Search for a given density among crystals that contain titanium

For 11 crystals that contain titanium, the density is calculated successively with PBE in VASP 6.6.1 until one is found with a value of 5.192 g/cm³, within 0.200 g/cm³.

The table below gives the mean atomic mass, known in advance, for every candidate.

| candidate | structure | mean atomic mass (u) |
|---|---|---|
| TiB2H2 | P6/mmm | 14.3 |
| Hf3TiN4 | Pm-3m | 79.9 |
| Ti2H | P6_3/mmc | 32.2 |
| TiO2 | P4_2nm | 26.6 |
| Ti2Ru | cubic Laves | 65.6 |
| TiHg3Sb2 | P6/mmm | 148.9 |
| Ti2Si | antifluorite | 41.3 |
| TiMoS4 | F-43m | 45.3 |
| Mg2Ti3O3 | Pm-3m | 30.0 |
| TiB | rock salt | 29.3 |
| Ti5Si | P-6m2 | 44.6 |

Among crystals that contain titanium, previous calculations indicate that a higher mean atomic mass generally accompanies a higher density. The search is directed accordingly.

The search begins with Ti2Ru, for which the calculation gives 7.101 g/cm³. Because this value is above the target, the next calculation concerns Ti2Si, whose mean atomic mass is lower, at 41.3 u. It returns 3.890 g/cm³. The last two results, taken along a straight line, suggest a mean atomic mass near 51.2 u. Among those not yet calculated, TiMoS4 comes closest at 45.3 u. Its result is 4.947 g/cm³. The search ended without a match. The results obtained and the rule that guided the search indicate that the sought crystal would have a mean atomic mass between 45.3 u and 65.6 u, yet none of the remaining candidates falls within that range. The closest result was that of TiMoS4, at 4.947 g/cm³.